Goal: a strain normal to the plane of 0.7 % (within 0.1 %) for HfTiS4 (P-3m1), to be reached by adjusting the biaxial strain in the (0001) plane. All runs used PBE+D3(BJ) in GPAW 26.7.0. Only the settings -2, -1, +1 and +2 % were available for runs.

A first calculation at +2 % gave −0.8 %. Since the value was too low and a crystal that is stretched in a plane usually gets thinner across it, the setting was moved to −1 %. That run gave 0.4 %. A linear estimate placed the target at about −1.7 %. The run was made at −2 % instead, as the nearest possible setting, and gave 0.7 %. At −2 % the value was 0.7 %, close enough to 0.7 %. The search ended after three runs.